# Searching crystals that contain praseodymium for a chosen net spin moment per atom

Here we look for a crystal with a net spin moment per atom of 0.636 μB, within 0.020 μB, among 9 crystals that contain praseodymium. One candidate at a time is calculated with WC using FLEUR. These calculations start from structures that had already been relaxed with PBEsol.

The table below collects the density of states near the Fermi level for all candidates, known from earlier calculations.

| candidate | DOS within 0.2 eV of the Fermi level (states/eV per atom) |
|---|---|
| Pr3InO (Pm-3m) | 5.046 |
| PrScZnAg (P4mm) | 3.052 |
| PrAs (rock salt) | 6.160 |
| Pr2SeO2 (P-3m1) | 3.375 |
| Pr2TeO2 (P-3m1) | 3.435 |
| PrO2 (fluorite) | 2.432 |
| PrPt3 (Cu3Au type) | 2.011 |
| Pr2SO2 (P-3m1) | 3.292 |
| Pr2CuO4 (I4/mmm) | 2.755 |

Here a trend helps: among crystals that contain praseodymium, a higher density of states near the Fermi level mostly goes with a larger net spin moment per atom, according to earlier results. This guides which candidate to try next.

1. Starting with Pr2SO2, the calculation yields 0.800 μB.
2. That is too high, so next is a crystal with a lower density of states near the Fermi level: Pr2CuO4, at 2.755 states/eV per atom. It gives 0.498 μB.
3. From the last two results, a linear estimate points to a density of states near the Fermi level of roughly 3.000 states/eV per atom. We try PrScZnAg, whose density of states near the Fermi level of 3.052 states/eV per atom is nearest, and obtain 0.625 μB.

This crystal matches the target, which ends the search after three runs.